## A target Young's modulus among crystals of three elements

Using SevenNet-0 in SevenNet 0.13.0, we calculate the Young's modulus of 14 crystals of three elements one at a time until one comes to 150.7 GPa, within 10.0 GPa.

For reference, the table below lists the mean nearest-neighbour distance of every candidate, taken from earlier calculations.

```
candidate         mean nearest-neighbour distance (Å)
Ti3Ta4C7 (Cm)                                  2.1843
In5Sb2As3 (Imm2)                               2.7173
Mg3AsP (Cmme)                                  2.6312
Sc6AlN7 (C2/m)                                 2.1972
SrVBi2 (I4/mmm)                                3.1032
Ti5NbN6 (P-3m1)                                2.1332
Fe2NiPt (Cmmm)                                 2.5754
Sn4Se3S5 (Cm)                                  2.6434
VAlBi (P3_112)                                 2.8636
ScAlN2 (R-3m)                                  2.1316
LuTaO4 (Pc)                                    1.9688
TaNb5N6 (Imm2)                                 2.2320
Sc3C2Br (P-3m1)                                2.3825
YInN2 (C2/m)                                   2.3737
```

In earlier results for crystals of three elements, candidates with a larger mean nearest-neighbour distance have mostly had a lower Young's modulus, which points the search in a useful direction. The first candidate is TaNb5N6, with a Young's modulus of 395.2 GPa. That is too high, so next we take a crystal with a larger mean nearest-neighbour distance: In5Sb2As3, whose mean nearest-neighbour distance is 2.7173 Å. It gives 36.4 GPa. From a straight line through the last two results, the target should lie at a mean nearest-neighbour distance of about 2.5627 Å. Among the remaining crystals, Fe2NiPt is closest with 2.5754 Å. Its result is 148.8 GPa. The search is therefore over: this crystal meets the requirement.